## Finding the pressure that gives Cu (fcc) the wanted density

So here's the problem: for Cu (fcc), what pressure gives a density of 9.26 g/cm³, to within 0.02 g/cm³? We'll work it out with SCAN calculations in GPAW 26.7.0. The set of possible runs is limited to 0, 1.5, 3 and 6 GPa.

Starting at 6 GPa, the result is 9.57 g/cm³. The value so far is too high. We know that pressure raises the density, so the next setting should lie on the side that corrects this. That points to 3 GPa, which gives 9.42 g/cm³. A straight line through the last two results hits the target at roughly -0.2 GPa. The nearest setting to that is 0 GPa, which gives 9.25 g/cm³. This is close enough to the target of 9.26 g/cm³, and we can stop.